Protocol: setting the density of Sr3ZrHf2O9 (P4/mmm) through the biaxial strain in the (110) plane

At which biaxial strain in the (110) plane does the density of Sr3ZrHf2O9 (P4/mmm) reach 6.836 g/cm³, within 0.010 g/cm³? This is answered by calculations with r2SCAN in VASP 6.6.1. We can perform runs at -2.25, -1.5, -0.75 and 0 %, but at no other settings.

Starting at 0 %, the result is 6.764 g/cm³.

The present result is too low, and stretching a crystal usually lowers its density. This points to -0.75 % as the next setting. There the value comes out at 6.831 g/cm³. The deviation from the target is now within the tolerance. The search therefore ends after two runs.